The task is to find, among 11 crystals that contain chromium, one with a volume per atom of 25.220 Å³ to within 0.600 Å³. I run rev-vdW-DF2 in VASP for one candidate after another.

I start from the known mean atomic mass of the candidates, listed here.

```
candidate,mean atomic mass (u)
CrAlCl6 (R3),36
CrNiCl6 (R3),40
CrBC (R-3m),25
CrSbO3 (P4mm),44
NbCrTe4 (P2/m),109
Cr2AsIBr2 (Pmm2),78
CrMoTe4 (P-6m2),110
VCrCl6 (R3),39
TiCrTe4 (C2/m),102
CrClO (P2/c),34
CrSe2 (P6_3/mmc),70
```

Among crystals that contain chromium, a higher mean atomic mass has mostly gone with a larger volume per atom in earlier results, and this guides my choice.

First I calculate CrSe2 and get 18.781 Å³.

The result is below the target. Next is TiCrTe4, with a higher mean atomic mass of 102 u, which gives 25.980 Å³.

That is too high, so I take a crystal with a lower mean atomic mass next: Cr2AsIBr2, whose mean atomic mass is 78 u. It gives 25.047 Å³.

This is the crystal I was looking for, so the search ends here.